We search 15 crystals of space group C2 for one whose volume per atom equals 13.6 Å³ within 0.7 Å³. Each candidate in turn gets a calculation with PET-OMAD-S+D3(BJ) in UPET 0.3.1. The table below lists the mean atomic mass of each candidate, which is already known:

| candidate | mean atomic mass (u) |
|---|---|
| LaLuSi2O7 | 43.8 |
| In2CuAuTe2Se2 | 112.9 |
| Mg3Zn3Al4N8 | 27.2 |
| Ga2Cu2SeS3 | 55.2 |
| Al4N3F3 | 20.7 |
| Mg2Cd2Te3Se | 91.9 |
| In2Cu2SeS3 | 66.5 |
| Sc2Au2Se3O3 | 76.9 |
| Zn2Cd2Te3Se | 102.2 |
| Al3GaIn2Sb2As4 | 77.0 |
| HfSi4GeO12 | 30.9 |
| Al2In2S5O | 46.0 |
| Zn6TeSe3S2 | 68.4 |
| Zn6Te2Se3S | 76.4 |
| Al2Cu2SeS3 | 44.5 |

Earlier results for crystals of space group C2 show that those with a higher mean atomic mass mostly have a larger volume per atom, and this guides the choice of the next candidate.

1. For Mg2Cd2Te3Se, the first candidate, the calculated volume per atom is 30.8 Å³.
2. A lower mean atomic mass should bring the value down, so we try Al4N3F3 (20.7 u) and find 9.6 Å³.
3. A linear estimate gives a mean atomic mass of about 34.1 u. HfSi4GeO12 comes nearest among the remaining candidates, with 30.9 u, and its result is 13.4 Å³.

So the search ends here, with the crystal it looks for.